We want to find the biaxial strain in the (001) plane at which BaSrZr2O6 (Amm2) has a band gap of 3.149 eV, allowing a tolerance of 0.030 eV. The calculations use PBE in GPAW 26.7.0. These calculations start from structures that had previously been relaxed with PBEsol. Only the settings 0, +1.5, +3 and +4.5 % were available for the runs.

We begin at 0 %, which yields 3.302 eV. With the first run at the extreme setting and its value too high, there is no room to move outward. The search proceeds with +1.5 % and obtains 3.147 eV. The search is therefore complete after two runs. Between the runs, the interpolated setting for exactly 3.149 eV is about +1.48 %.